Task: find the biaxial strain in the (0001) plane at which ZrHfTiN3 (P3m1) has a density of 8.80 g/cm³ ± 0.03 g/cm³, using PET-MAD-S 1.6 in UPET 0.3.1. The available settings are -2.4, -1.2, 0, +1.2 and +2.4 %, and no others.

The run at 0 % comes first and returns 8.93 g/cm³. The current result is too high. Because stretching a crystal usually lowers its density, the step goes to +1.2 %. It gives 8.80 g/cm³. The result is close enough to 8.80 g/cm³, and the search ends here.